To determine at which share of Te replaced by S the Young's modulus of Zn4Te3Se (P-43m) comes to 88.5 GPa (within 1.0 GPa), we performed a series of PBEsol+D3(BJ) calculations with SIESTA 5.4.2. Runs can be carried out only at 0, 33.3, 66.7 and 100 %, with no intermediate settings.

The first run, at 0 %, gives 59.3 GPa. With the first run placed at one end of the range of settings and its result too low, all remaining candidates lie on a single side. Among them, 66.7 % comes next, and it gives 72.2 GPa.

Moving in the same direction to 100 %, since the last step had not gone far enough, we find 88.2 GPa. This value is within the tolerance, so the search ends after three runs.